## What thickness of a film with (010) faces gives PbO2 (Pbcn) the electron affinity we are after

Calculations with r2SCAN, run in the unnamed plane-wave code, are used to find the thickness of a film with (010) faces that brings the electron affinity of PbO2 (Pbcn) to 7.124 eV, allowing 0.010 eV either way. Any answer has to come from a short list, since runs are available at 5.9, 8.9, 11.9 and 14.8 Å and nowhere in between.

A first calculation at 14.8 Å comes out at 7.201 eV. The search began at an extreme setting, and the result came out too high. That leaves settings on one side only. Trying 8.9 Å next gives 7.034 eV. The runs at 8.9 Å and 14.8 Å fall either side of the target, so 11.9 Å, lying between them, comes next. The result is 7.122 eV. Close enough to the target of 7.124 eV, that result ends the search.